Hunting for a particular minimum optical phonon frequency among crystals that contain carbon

We look for a crystal with a minimum optical phonon frequency of 71.9 cm⁻¹, within 6.0 cm⁻¹, among 14 crystals that contain carbon, calculating one candidate after another with PBEsol in the unnamed plane-wave code.

The table that follows sets out the volume per atom for each candidate, taken from earlier calculations.

| candidate | volume per atom (Å³) |
|---|---|
| Nb5C2N3 (P-6m2) | 10.888 |
| CdCN2 (R-3m) | 13.015 |
| Zr2HfCN2 (P-3m1) | 12.010 |
| TiNbMoC2 (R3m) | 11.906 |
| Nb5CN4 (I4/m) | 10.632 |
| Ta3MoC2 (P3m1) | 13.261 |
| Ge4C (I-4m2) | 17.883 |
| YAlCO (P6_3mc) | 13.204 |
| ZrCoBC (P4/nmm) | 10.349 |
| Hf4SiC3 (P6_3/mmc) | 13.732 |
| In4C3 (R-3m) | 16.711 |
| NbV5C3 (P31m) | 11.156 |
| Zr2TaC2N (P-3m1) | 11.780 |
| CaGaC (P4/nmm) | 17.034 |

The choice is guided by what earlier results show for crystals that contain carbon: those with a larger volume per atom mostly have a lower minimum optical phonon frequency.

The first candidate is In4C3, with a minimum optical phonon frequency of 62.5 cm⁻¹. Too low, so we turn to a smaller volume per atom, choosing Hf4SiC3 (13.732 Å³), which gives 43.2 cm⁻¹. Contrary to the rule of thumb, Hf4SiC3 takes us further from the target, a reminder that the volume per atom is not the whole story. We carry on. Since the value is below the target, a crystal with a smaller volume per atom comes next. Zr2HfCN2, whose volume per atom is 12.010 Å³, yields 114.6 cm⁻¹. A straight line through the last two results puts the target at a volume per atom of about 13.040 Å³. The nearest of the remaining candidates is CdCN2, at 13.015 Å³, and it gives 189.3 cm⁻¹. The result for CdCN2 moved away from the target, against the rule of thumb, so the volume per atom is not all that counts. The search goes on. To bring the value down, the next choice has a larger volume per atom: Ta3MoC2, at 13.261 Å³, giving 74.9 cm⁻¹. This crystal is the one the search set out to find.